Task: find the share of Be replaced by Si at which the density of states near the Fermi level of Be5Au (F-43m) reaches 0.153 states/eV per atom within 0.006 states/eV per atom, using PBE calculations in GPAW 26.7.0. The available settings are 0, 2.5, 5 and 20 %, and no others.

A first run at 5 % yields 0.175 states/eV per atom. Too high, so a probe at 2.5 % follows and gives 0.174 states/eV per atom. Not far enough yet. Further on, at 0 %, the result is 0.151 states/eV per atom. The target of 0.153 states/eV per atom is met within the tolerance, and the search stops here. By interpolation, exactly 0.153 states/eV per atom corresponds to about 0.22 %.

The runs are listed below in the order in which they were made.

```
share replaced (%)	DOS within 0.4 eV of the Fermi level (states/eV per atom)
5	0.175
2.5	0.174
0	0.151
```